## Finding the thickness of a film with (11-20) faces at which AlBPN (P3m1) reaches a target ionisation energy

To find the thickness of a film with (11-20) faces that gives AlBPN (P3m1) an ionisation energy of 5.48 eV (within 0.02 eV), I ran a series of HSE06 calculations in VASP 6.6.1. Of all the settings one might want, only 4.7, 6.3, 7.9 and 9.5 Å can actually be computed.

Starting at 6.3 Å, the calculation gives 5.76 eV.

Too high so far. To see which way the value moves, a second run at 4.7 Å is needed, and it gives 5.91 eV.

The direction was wrong. Going the other way, to 9.5 Å, the result is 5.47 eV.

That counts as a match for the target, and the search is finished after three runs.

Here are all the runs described above, in the order they were made:

<table>
<tr><th>thickness (Å)</th><th>ionisation energy (eV)</th></tr>
<tr><td>6.3</td><td>5.76</td></tr>
<tr><td>4.7</td><td>5.91</td></tr>
<tr><td>9.5</td><td>5.47</td></tr>
</table>